Search for a target maximum gap near the Fermi level among point defects in crystals that contain cadmium

The question is which of 17 point defects in crystals that contain cadmium has a maximum gap near the Fermi level of 0.618 eV, within 0.100 eV. The maximum gap near the Fermi level is calculated with PBEsol in GPAW, one candidate at a time. Values of the distance to the site's neighbours from earlier calculations are available for all candidates and are given in the table.

| candidate | crystal structure | defect | mean distance to neighbours (Å) |
|---|---|---|---|
| Cd3SeS2 | P3m1 | 8.33% Ga | 2.433 |
| ZnCdW2O8 | P2 | 12.5% F | 2.284 |
| CdCu2GeS4 | Pmn2_1 | 6.25% Br | 2.629 |
| CdS2 | Pa-3 | 6.25% Cl | 2.632 |
| Cd2SeS | P3m1 | 25% Cl | 2.747 |
| CdS | zinc blende | Te-doped, cell of 32 atoms | 2.747 |
| Cd2HgSe2S | Imm2 | Al-doped, cell of 30 atoms | 2.359 |
| Mg3CdF8 | Cmcm | In-doped, cell of 24 atoms | 2.187 |
| CdAs2O6 | P-31m | Si-doped, cell of 27 atoms | 1.795 |
| CdP2 | I4_122 | Cu-doped, cell of 24 atoms | 2.365 |
| Zn2CdS3 | P3m1 | Cu-doped, cell of 36 atoms | 2.259 |
| MgCdTe2 | R3m | Zn-doped, −2% biaxial strain in the (0001) plane, cell of 28 atoms | 2.632 |
| Ga2CdSe4 | I-4 | Ag-doped, cell of 35 atoms | 2.578 |
| Zn3CdTeSe3 | Cm | 16.7% Sb | 2.862 |
| Cd4Te3Se | R3m | P-doped, cell of 32 atoms | 2.503 |
| CdGeP2 | I-42d | Tl-doped, cell of 32 atoms | 2.621 |
| CdCu2SnTe4 | I-42m | Mg-doped, cell of 32 atoms | 2.774 |

Earlier results for point defects in crystals that contain cadmium show that those with a larger distance to the site's neighbours mostly have a smaller maximum gap near the Fermi level, and this trend guided the choice.

For ZnCdW2O8 with 12.5% F, the first crystal calculated, the maximum gap near the Fermi level is 2.806 eV.

The value being too high, the search turns to Zn3CdTeSe3 with 16.7% Sb, which has a larger distance to the site's neighbours (2.862 Å). Its calculated value is 0.374 eV.

A linear estimate from the two latest results places the target near a distance to the site's neighbours of 2.804 Å. The nearest remaining crystal is Mg-doped CdCu2SnTe4 (2.774 Å), which yields 0.362 eV.

For Mg-doped CdCu2SnTe4, the value went in the opposite direction to that expected, so the distance to the site's neighbours alone does not determine the outcome. Since the value falls short of the target, the next candidate is Cd2SeS with 25% Cl, whose distance to the site's neighbours is smaller at 2.747 Å. Its result is 0.528 eV.

Its result meets the target of 0.618 eV within the tolerance, which identifies it as the crystal sought.